This record addresses the following question: which of 12 crystals of four elements has a formation energy of -2.282 eV/atom, within 0.090 eV/atom? The formation energy is calculated for one candidate at a time with PBEsol in VASP.

Values of volume per atom from earlier calculations are available for all candidates and are shown here.

```
candidate     structure  volume per atom (Å³)
KScI2N2          P4/mbm                 29.78
Li2AlGaO4         P-3m1                 10.31
Al7Co3Ni2Pt2       P2/m                 12.31
GaInCdSe4          P222                 26.85
ScCuSn2O6          Amm2                 13.11
Ti2NbMoO8          C2/m                 10.87
AlAgSiSe4           I-4                 23.75
FeCu2WSb2          P4mm                 15.89
SnPbOF2            Pmmn                 17.70
SiGeSnSe6            P2                 35.32
Al2InAsP4          P3m1                 21.99
SrCdSn2O6            R3                 13.85
```

In earlier results for crystals of four elements, the formation energy was mostly higher when the volume per atom was larger. This tendency is used to select among the candidates.

The search starts with KScI2N2, which gives -1.029 eV/atom. As the result exceeds the target, the next candidate should have a smaller volume per atom. SnPbOF2, with 17.70 Å³, yields -1.890 eV/atom. The straight line through the two most recent results reaches the target at a volume per atom of about 12.20 Å³. Al7Co3Ni2Pt2, whose volume per atom of 12.31 Å³ is nearest, yields -0.715 eV/atom. For Al7Co3Ni2Pt2, the value departed from the target against expectation, which indicates that the volume per atom is not the only relevant factor. To bring the result down, a crystal with a smaller volume per atom is chosen, namely Li2AlGaO4 at 10.31 Å³, and it yields -2.234 eV/atom. This crystal is the one that was sought, and the search ends here.